Calculations with CP2K at the LDA level are used to find the biaxial strain in the (001) plane at which Na2Mn2SbAs (P4mm) has a maximum atomic spin moment of 3.89 μB ± 0.01 μB. The calculations use structures previously relaxed with PBEsol. No runs are provided outside the set -2.25, -1.5, -0.75 and 0 %.

The first run, at −1.5 %, gives 3.83 μB.
The result is too low. A second point at −2.25 % is needed to establish the direction. It gives 3.80 μB.
Fitting a straight line to the last two results puts the target near 0.00 %. The run at 0 %, the closest available setting, gives 3.89 μB.
The result matches 3.89 μB within the tolerance. The search ends after three runs.

The runs described above are listed below in the order in which they were made.

```
strain (%),max. spin moment of an atom (μB)
-1.5,3.83
-2.25,3.80
0,3.89
```